**Control of volume per atom in HgTe (zinc blende) by share of Te replaced by Se**

This section searches for the share of Te replaced by Se that gives HgTe (zinc blende) a volume per atom of 33.019 Å³, with a tolerance of 0.300 Å³. All runs use PET-OMAD-S, as implemented in UPET 0.3.1. The available settings are limited to 0, 25, 50, 75 and 100 %.

We start at 50 %, which gives 31.715 Å³. The result is too low. With only one point the direction is unknown, so the next run is at 0 %, giving 34.665 Å³. From a linear estimate through the last two points, the target lies at about 28 %. The run at the nearest available setting, 25 %, gives 33.177 Å³. The result lies within the tolerance, so the search stops here.